## Which biaxial strain in the (001) plane gives Li2SiO3 (Cmc2_1) the density we want?

At which biaxial strain in the (001) plane does the density of Li2SiO3 (Cmc2_1) reach 2.661 g/cm³, within 0.006 g/cm³? We answer this with PBEsol calculations in VASP. The available runs cover -3.6, -2.4, -1.2 and 0 %, and no other settings.

The calculation at 0 % comes out at 2.534 g/cm³. So far the value is too low. Since stretching a crystal usually lowers its density, the next run uses -1.2 %, which gives 2.575 g/cm³.

From a straight line through the last two points, the target should lie near -3.7 %. The closest setting we can use is -3.6 %, and there the result is 2.663 g/cm³. This is within the tolerance, so the search ends here.

The table gives the complete set of runs described above, from first to last.

| strain (%) | density (g/cm³) |
|---|---|
| 0 | 2.534 |
| -1.2 | 2.575 |
| -3.6 | 2.663 |